Which of 11 crystals of space group Pmn2_1 has a band gap of 0.613 eV, within 0.070 eV? To answer this, the candidates are calculated one at a time with r2SCAN in GPAW 26.7.0.

Earlier calculations give the volume per atom for every candidate. They are listed below.

```
candidate  volume per atom (Å³)
NiRuGe2                   14.07
Ga2AsP                    21.68
TiVNiGe                   13.69
In2AsP                    26.96
Ga2SeS                    24.56
Pd2GeSn                   17.78
CuAg2Sb                   18.07
CdAg2GeS4                 23.03
Si3Ge                     20.81
NiPtSi2                   13.66
Al2AsP                    21.73
```

Earlier results for crystals of space group Pmn2_1 show that those with a larger volume per atom mostly have a larger band gap. This guides the choice. The search starts with CuAg2Sb. It gives 0.000 eV. The value is too low. So the search moves to a larger volume per atom. The next candidate is Al2AsP (21.73 Å³), which gives 1.744 eV. A linear estimate from the last two results places the target near a volume per atom of 19.36 Å³. The closest remaining candidate is Si3Ge (20.81 Å³). It gives 0.616 eV. The value is close enough to 0.613 eV. This crystal is therefore the answer.